Selecting from crystals of space group P-4m2 by bulk modulus

This record asks which of 9 crystals of space group P-4m2 has a bulk modulus of 32.99 GPa, to within 2.00 GPa. The bulk modulus is calculated for one candidate at a time with PBE+D3(BJ) in VASP 6.6.1.

The table below lists the formation energy of each candidate, taken from earlier calculations.

```
candidate  formation energy (eV/atom)
Al2BiAs                         −0.06
GaInAs2                         −0.22
MgHgI4                          −0.92
ZnHgI4                          −0.69
SiGeS4                          −0.54
HgICl                           −0.59
SiPbS4                          −0.26
HgIBr                           −0.59
InTlAs2                          0.01
```

For crystals of space group P-4m2, earlier results link a higher formation energy to a higher bulk modulus in most cases, so candidates were chosen with this in mind. Starting with MgHgI4, the calculated bulk modulus is 13.11 GPa. With the result too low, the next choice is HgICl, which has a higher formation energy (−0.59 eV/atom). The calculation gives 15.91 GPa. As the result falls short of the target, the next candidate has a higher formation energy. GaInAs2 (−0.22 eV/atom) yields 59.56 GPa. Taking the last two results as points on a straight line places the target at a formation energy near −0.45 eV/atom. With −0.54 eV/atom, SiGeS4 is the nearest remaining candidate. It gives 33.47 GPa. The search ends with this crystal, whose result is within the tolerance.